Among 12 crystals that contain cadmium, we search for one with an effective hole mass of 1.57 mₑ within 0.05 mₑ, calculating each candidate separately with r2SCAN in the unnamed plane-wave code.

The table below lists the band gap of every candidate, taken from earlier calculations.

```
candidate             band gap (eV)
Mg4Cd5HgTe10 (C222)             1.6
CdHgC2N4 (P-3m1)                1.4
ZnCd4Te3Se2 (R3m)               0.7
BeCd4Se5 (I-4)                  1.5
ZnCd4HgSe5S (P1)                0.9
Zn2CdHg3Se3S3 (P31m)            0.5
Mg4CdHg5Te10 (C2)               0.8
Ca2CdHgS4 (P3m1)                1.2
CdAgAuSiS4 (I-4)                1.0
Mg2Zn2CdSe5 (I-4m2)             2.0
GaInCdO4 (R3m)                  1.2
Mg3CdSe4 (P-43m)                2.6
```

The next candidate was chosen using a trend from earlier results for crystals that contain cadmium: a larger band gap mostly goes with a larger effective hole mass. The first calculation, for GaInCdO4, gives 1.44 mₑ. Because this is too low, we move to a larger band gap and calculate CdHgC2N4, whose band gap is 1.4 eV. This gives 1.54 mₑ. This crystal is therefore the one the search was looking for.